## The ionisation energy across films with (11-20) faces and the crystal closest to a target

Out of 14 films with (11-20) faces, we want the one with an ionisation energy of 6.0 eV, within 0.1 eV. Candidates are calculated in turn with PBE, using VASP.

The table shows the band gap of every candidate, taken from earlier calculations.

| candidate | crystal structure | film | band gap (eV) |
|---|---|---|---|
| Si(11-20) | R-3 | 16.5 Å, H-capped | 0.29 |
| ScInCu2O4(11-20) | P-3m1 | 8.3 Å | 0.48 |
| CsRbO(11-20) | – | 8 Å, Rb at the surface | 0.38 |
| Mg2Cd2TeSe3(11-20) | P3m1 | 4.4 Å | 2.49 |
| ScTlS2(11-20) | P6_3/mmc | 9.5 Å | 1.46 |
| ScAlGaN3(11-20) | P3m1 | 6.1 Å | 0.82 |
| Ga2SbP(11-20) | P3m1 | 8.3 Å | 1.07 |
| In2BiSb(11-20) | R3m | 4.8 Å | 0.88 |
| Zn3Se2S(11-20) | P3m1 | 4.0 Å | 2.54 |
| LiO(11-20) | P6_3/mmc | 7.9 Å | 1.87 |
| AlInAs2(11-20) | R3m | 6.3 Å | 0.48 |
| Ga5As2P3(11-20) | R3m | 5.9 Å | 0.44 |
| Zn2Hg2TeSe2S(11-20) | R3m | 6.4 Å | 1.14 |
| Al5AsP4(11-20) | R3m | 7.9 Å | 1.33 |

For films with (11-20) faces, earlier results point to a pattern: when the band gap is larger, the ionisation energy is mostly higher as well. We choose candidates with that in mind.

The first calculation, for AlInAs2(11-20), gives an ionisation energy of 5.2 eV.

Too low. We move to a larger band gap and take Ga2SbP(11-20), with 1.07 eV, which gives 4.9 eV.

Ga2SbP(11-20) broke the pattern and moved away from the target. Band gap is only a guide, and we continue the search. Since that is too low, we choose LiO(11-20), with a larger band gap of 1.87 eV, and obtain 4.5 eV.

That run for LiO(11-20) moved away from the target. Band gap does not settle it by itself, and we carry on. Since that is too low, we choose Zn3Se2S(11-20), with a larger band gap of 2.54 eV, and obtain 5.9 eV.

That is close enough to 6.0 eV. This crystal is the answer, and the search took four runs.